At which shear strain between [1-100] and [11-20] does the band gap of Al4TeSe2S (P3m1) come to 0.468 eV, within 0.010 eV? This was determined from PBE+D3(BJ) calculations in CP2K 2026.2. Only the settings 0, +0.75, +1.5 and +2.25 % are accessible in the present set of runs.

We started at 0 %, which gives 0.604 eV.
+0.75 % was tried next, because the first run, made at the end of the range of settings, gave a value that was too high and left candidates on one side only. It gave 0.537 eV.
A straight line through the last two runs reaches the target at about +1.52 %. The nearest available setting, +1.5 %, gives 0.470 eV.
The result agrees with the target of 0.468 eV within the tolerance, so the search stopped here.

For completeness, the table below gives every run described above in chronological order.

| strain (%) | band gap (eV) |
|---|---|
| 0 | 0.604 |
| 0.75 | 0.537 |
| 1.5 | 0.470 |